**A search of crystals that contain arsenic for a specified minimum direct gap**

Among 11 crystals that contain arsenic, one is sought whose minimum direct gap equals 1.41 eV within 0.05 eV. The candidates are calculated one after the other with LDA in FLEUR. The structures entering these calculations were taken from an earlier relaxation with PBE. The table below lists the mean atomic mass of each candidate, which is already known.

```
candidate             mean atomic mass (u)
AlAs (wurtzite)                         51
AlInAs2 (P-4m2)                         73
ZnGeAsP (I2_12_12_1)                    61
AlGa2As3 (P3m1)                         65
GaAlAs2 (P3m1)                          62
Ga6AsP5 (P3m1)                          54
BaPbAsBr (Pmm2)                        125
Li3As (Fm-3m)                           24
Ga3As2P (I-4m2)                         65
Al2AsP (P-4m2)                          40
Al2SbAs (P-4m2)                         63
```

The choice is guided by earlier results for crystals that contain arsenic: where the mean atomic mass is higher, the minimum direct gap mostly takes a smaller value.

The search begins with ZnGeAsP. Its minimum direct gap is calculated to be 0.37 eV. To raise the result, the search moves to a lower mean atomic mass: Li3As, with 24 u, gives 2.19 eV. The last two results, joined by a straight line, point to a mean atomic mass of about 40 u. The nearest candidate left is Al2AsP (40 u), which gives 1.38 eV. This lies within the tolerance, and the crystal is accordingly the one sought.